**The transverse speed of sound of crystals with the half-Heusler structure: a screening for a specified value**

Calculations with r2SCAN in VASP 6.6.1 are used to find which of 14 crystals with the half-Heusler structure has a transverse speed of sound of 2.63 km/s to within 0.05 km/s, treating one candidate at a time.

Values of the mean nearest-neighbour distance from earlier calculations are available for all candidates and are collected below.

```
candidate  mean nearest-neighbour distance (Å)
HfNF                                      2.22
InNiSn                                    2.67
ScPtSb                                    2.75
NbCoGe                                    2.45
NbFeBi                                    2.62
VNiSi                                     2.36
YPtSb                                     2.85
CoPtSi                                    2.37
LaPtSb                                    2.96
NbFeP                                     2.39
ScNiBi                                    2.69
PtIrSi                                    2.44
ZrCoAs                                    2.51
ScAuSn                                    2.80
```

Among crystals with the half-Heusler structure, earlier results indicate that a larger mean nearest-neighbour distance mostly goes with a lower transverse speed of sound. The search uses this as a guide.

For ZrCoAs, the first candidate, the result is 3.42 km/s.

To bring the result down, a candidate with a larger mean nearest-neighbour distance is needed. The next calculation is for ScAuSn, with a mean nearest-neighbour distance of 2.80 Å, and gives 2.40 km/s.

A linear estimate through the last two points indicates a mean nearest-neighbour distance of about 2.73 Å for the target. The remaining candidate nearest to this is ScPtSb, at 2.75 Å, which gives 2.54 km/s.

On a linear estimate from the last two results, the target corresponds to a mean nearest-neighbour distance of about 2.72 Å. The nearest remaining candidate is ScNiBi, with 2.69 Å. It gives 2.65 km/s.

The result matches the target of 2.63 km/s within the tolerance, so this crystal is the one sought, found after four runs.